Choice of the strain along [100] under uniaxial stress for a prescribed volume per atom of WMoN2 (Pmm2)

At which strain along [100] under uniaxial stress does WMoN2 (Pmm2) attain a volume per atom of 9.964 Å³ (tolerance 0.006 Å³)? This is addressed with PET-OMAD-S calculations performed in UPET. Calculations are available only at the following settings: -1.5, -0.75, 0, +0.75 and +1.5 %.

At 0 %, the initial calculation yields 9.996 Å³. The current value is too high. Since stretching a crystal usually gives it more volume, the next run uses -0.75 % and gives 9.965 Å³. With this result inside the tolerance, the search concludes after two runs.